### Search among crystals of two elements by electronic permittivity

Which of 16 crystals of two elements has an electronic permittivity of 4.4, within 0.2? The electronic permittivity is calculated for one candidate at a time with PBE in Quantum ESPRESSO.

Listed below is the minimum direct gap for each candidate, as found in earlier calculations.

| candidate | structure | minimum direct gap (eV) |
|---|---|---|
| K2Se | antifluorite | 2.237 |
| AlP | wurtzite | 2.335 |
| MgTe | wurtzite | 2.373 |
| LiF | wurtzite | 7.651 |
| K2S | antifluorite | 2.534 |
| SrC2 | I4/mmm | 2.469 |
| LiCl | zinc blende | 5.950 |
| BP | zinc blende | 3.401 |
| SiO2 | fluorite | 2.051 |
| BaBr2 | fluorite | 4.753 |
| MgO | P6_3/mmc | 3.283 |
| Si3N4 | P6_3/m | 4.448 |
| BeS | wurtzite | 5.093 |
| SiO2 | Fd-3m | 5.425 |
| LiF | rock salt | 8.909 |
| MgSe | wurtzite | 2.548 |

In earlier results for crystals of two elements, those with a larger minimum direct gap were mostly the ones with a lower electronic permittivity. This is used to pick the next candidate. Starting with BaBr2, the calculation gives 3.2. For MgO, chosen for its smaller minimum direct gap of 3.283 eV after a result that was too low, the calculation gives 3.0. With MgO, the result moved away from the target, so factors other than the minimum direct gap play a part. The search goes on. Since the result is too low, the next candidate has a smaller minimum direct gap. SiO2 (fluorite), with 2.051 eV, gives 4.4. That is close enough to 4.4, so the search stops after three runs.